Target: a Drude plasma energy of 7.937 eV for TiN (rock salt), to within 0.004 eV, by varying the strain along [110] under uniaxial stress. Calculations were done with r2SCAN in the unnamed code. Only -3.6, -2.4, -1.2 and 0 % can be used as settings for the runs.

Starting at -1.2 %, we obtain 7.900 eV.

The value lies below the target, so a second point at 0 % was calculated to fix the direction. It gives 7.870 eV.

A straight line through the last two runs reaches the target at about -2.7 %. The nearest available setting is -2.4 %, which gives 7.934 eV.

That meets the tolerance, and the search finishes after three runs.